Which of 11 crystals that contain tellurium has a band gap of 1.80 eV, within 0.08 eV? To answer this, candidates are calculated one after another using r2SCANh in VASP 6.6.1. Note on method: the structures were relaxed with PBE ahead of, and independently of, the calculations reported here. The search is guided by the mean atomic mass, which is already known for all candidates:

| candidate | mean atomic mass (u) |
|---|---|
| CsRbCa2Y2Te6 (Amm2) | 103.50 |
| MgCd5Te3S3 (Pm) | 88.78 |
| Mn4TeSe3 (Pmm2) | 73.03 |
| SrLi4TeC (R3m) | 36.43 |
| GeTe4C (Cc) | 99.17 |
| KCuTe2H2 (Pm) | 59.98 |
| Hg4Te3Se (P-43m) | 158.02 |
| KLiTe2H2 (Pm) | 50.54 |
| Hg4TeSe3 (P-43m) | 145.86 |
| HgTe (zinc blende) | 164.09 |
| CdHg4Te5 (I-4m2) | 155.28 |

Previous results show a tendency, within crystals that contain tellurium, for a higher mean atomic mass to go with a smaller band gap. This informs the order in which candidates are examined. Starting with Hg4Te3Se gives a band gap of 0.30 eV. The result lies below the target. The next choice, MgCd5Te3S3, has a lower mean atomic mass of 88.78 u and gives 1.61 eV. Drawing a straight line through the two latest results gives a mean atomic mass of about 78.74 u. Mn4TeSe3, with 73.03 u, is the nearest of those remaining and gives 1.68 eV. Linear estimate from the last two results: mean atomic mass about 46.03 u. Closest remaining candidate: KLiTe2H2, at 50.54 u. Result: 3.25 eV. A straight line through the two most recent results gives an estimated mean atomic mass of 71.31 u for the target. KCuTe2H2, whose mean atomic mass of 59.98 u is the nearest available, gives 1.83 eV. At 1.83 eV, KCuTe2H2 satisfies the target of 1.80 eV, so the search is complete after five runs.